Calculations with MACE-MPA-0 in MACE, done one candidate at a time, are used to find which of 12 crystals of space group R-3 has a Young's modulus of 42 GPa within 4 GPa. From earlier calculations, the formation energy of every candidate is already known:

| candidate | formation energy (eV/atom) |
|---|---|
| CaMgSi2O6 | −2.92 |
| ScIn3O6 | −2.19 |
| ZrZnB2O6 | −2.64 |
| ZrHgB2O6 | −2.42 |
| ZrCdB2O6 | −2.62 |
| Na2NbOsO6 | −1.98 |
| CdSnS3 | −0.41 |
| ZnHgC2O6 | −1.34 |
| Sr6Li2SbAsO12 | −2.51 |
| Li16Ta2P8O | −0.83 |
| Li2NbOsS6 | −0.57 |
| Li2NbOsO6 | −2.02 |

In earlier results for crystals of space group R-3, crystals whose formation energy is higher mostly had a lower Young's modulus. The search follows this rule within the family. The search opens with ZrZnB2O6, whose Young's modulus comes out as 159 GPa. Too high a value calls for a higher formation energy. The candidate Li2NbOsS6, with −0.57 eV/atom, is calculated next and gives 66 GPa. Since the result exceeds the target, CdSnS3 follows, its formation energy being higher at −0.41 eV/atom. The result is 42 GPa. This crystal matches the target of 42 GPa and is the one that was looked for. The search ends after three runs.